The study seeks the biaxial strain in the (100) plane at which Ni3PdSn4 (Pm) has a volume per atom of 16.91 Å³, within 0.02 Å³. We run PET-OMAD-S in UPET to find it. Runs are available at 0, +1, +2 and +3 % and at no other setting.

Our first run uses 0 % and returns 16.85 Å³. The value so far is too low. Since stretching a crystal usually gives it more volume, the search moves to +1 %, which gives 16.95 Å³. Settings 0 % and +1 % are neighbours, and their results enclose the target of 16.91 Å³. Neither result lies within the tolerance, so the search stops without a match. The nearest result belongs to +1 % (16.95 Å³), and a straight line between the two reaches 16.91 Å³ at roughly +0.6 %.